Finding the biaxial strain in the (001) plane that gives Si9Ge5 (C2) a chosen density

At which biaxial strain in the (001) plane does the density of Si9Ge5 (C2) come to 3.174 g/cm³, within 0.004 g/cm³? Calculations with GFN1-xTB in tblite give the answer. Results can be looked up for the settings -0.8, 0, +0.8 and +1.6 %, but not for any intermediate setting.

We start at 0 %, which gives 3.205 g/cm³. The value so far is too high. Since stretching a crystal usually lowers its density, the next run moves to +1.6 %, which gives 3.145 g/cm³. A straight line through the last two runs reaches the target at about +0.83 %. The nearest setting available is +0.8 %, which gives 3.175 g/cm³. Since this is within the tolerance, the search is complete.